Finding the strain along [0001] under uniaxial stress that gives Li3Bi (P6_3/mmc) a chosen density

Our task is to find the strain along [0001] under uniaxial stress at which Li3Bi (P6_3/mmc) has a density of 4.585 g/cm³, within 0.005 g/cm³. Calculations with PBE, run in VASP 6.6.1, will answer it. The choice is restricted to -2.4, -1.6, -0.8 and 0 %, since these are the only settings at which a run can be made.

The first run, at -2.4 %, gives 4.622 g/cm³.

So far the value is too high. Physics gives a clear hint here: stretching a crystal usually lowers its density. Following that hint, we move to -1.6 % and obtain 4.586 g/cm³.

This result lies within the tolerance, which completes the search.